The question: at which biaxial strain in the (100) plane does the mean nearest-neighbour distance of Hg2SeS (P-4m2) reach 2.5534 Å, within 0.0020 Å? We answer it with Stillinger-Weber calculations in LAMMPS 22 Jul 2025. The setting is limited to a fixed set. It can take -3.6, -2.4, -1.2 and 0 %, and nothing in between.

First run: 0 %. Result: 2.5663 Å.
So far the value is too high. Physics helps here: stretching a crystal usually moves its atoms apart. The next run therefore uses -1.2 % and gives 2.5537 Å.
The tolerance is met, and no further run is needed.